Matching a wanted formation energy across crystals that contain zinc

The task: find one of 11 crystals that contain zinc whose formation energy is −2.55 eV/atom, within 0.07 eV/atom. We calculate candidates one by one with PBEsol in Quantum ESPRESSO. Earlier work gives us the volume per atom for all candidates. The table collects them.

\begin{tabular}{lr}
\hline
candidate & volume per atom (Å³) \\
\hline
ZnCu2GeTe2Se2 (P1) & 23.89 \\
ZnBe2CdO4 (Pm) & 9.76 \\
MgZn2CdSi2O8 (C2) & 11.95 \\
MgZn2SeS2 (P3m1) & 21.31 \\
ZnAl4CuO8 (F-43m) & 9.47 \\
ZnGe4S5 (I4/mmm) & 18.46 \\
Zn5CoO6 (P3m1) & 11.70 \\
MgZn3Hg2S6 (Cm) & 21.65 \\
SrZn2Ge2 (I4/mmm) & 19.69 \\
KZnSb (P4/nmm) & 27.68 \\
Zn4CoO5 (P3m1) & 11.46 \\
\hline
\end{tabular}

Earlier data on crystals that contain zinc show a trend. Those with a larger volume per atom mostly also have a higher formation energy. We let this trend guide the search.

First we calculate SrZn2Ge2. We get −0.39 eV/atom. Above the target. Next comes ZnAl4CuO8, with a smaller volume per atom of 9.47 Å³. It gives −2.51 eV/atom. That matches the target of −2.55 eV/atom, and we stop here after two runs.